The goal is a uniaxial stress of 0.365 GPa, within 0.080 GPa, for HgS (P6_3mc). The setting to adjust is the strain along [11-20] under uniaxial stress, and each run uses SevenNet-l3i5 in SevenNet 0.13.0. You may choose from -2, -1, +1 and +2 %, and no other settings are possible.

The first run, at -2 %, gives -0.782 GPa.

So far the result is too low, and it is known that more stretching needs more tensile stress. The search therefore continues with +1 % and obtains 0.391 GPa.

With this, the result is within the tolerance and we stop after two runs.

For exactly 0.365 GPa, interpolation between the runs gives a setting of about +0.93 %.